The search covers 10 crystals that contain zinc, with a target transverse speed of sound of 2.374 km/s and a tolerance of 0.040 km/s. The transverse speed of sound of one candidate at a time is calculated with PBE in VASP. Earlier calculations give the following values of volume per atom for the candidates.

| candidate | volume per atom (Å³) |
|---|---|
| MgZn3Se4 (Cm) | 24.47 |
| Zn2SeO (Cmmm) | 18.14 |
| ZrZn3 (Fm-3m) | 16.45 |
| ZnBeS2 (I-42d) | 17.10 |
| ZnCd2Se3 (P3m1) | 27.69 |
| MgZnO2 (Cmmm) | 12.83 |
| CaZn6CdS8 (P-42m) | 22.11 |
| Mg2ZnCdO4 (Pm) | 13.36 |
| ZnSe (wurtzite) | 23.62 |
| Mg2ZnCdO4 (P4mm) | 11.03 |

In earlier results for crystals that contain zinc, the transverse speed of sound is mostly lower when the volume per atom is larger. This relation is used to select the next candidate.

First, ZnBeS2 is calculated. Its transverse speed of sound is 3.730 km/s.

Too high. Moving to a larger volume per atom, the next candidate is MgZn3Se4 (24.47 Å³), with a result of 2.231 km/s.

A straight line through the last two results puts the target at a volume per atom of about 23.77 Å³. Of the remaining candidates, ZnSe comes nearest (23.62 Å³) and gives 2.293 km/s.

The result is too low. The next candidate, CaZn6CdS8, has a smaller volume per atom (22.11 Å³) and gives 2.389 km/s.

This lies inside the tolerance, which identifies this crystal as the one sought.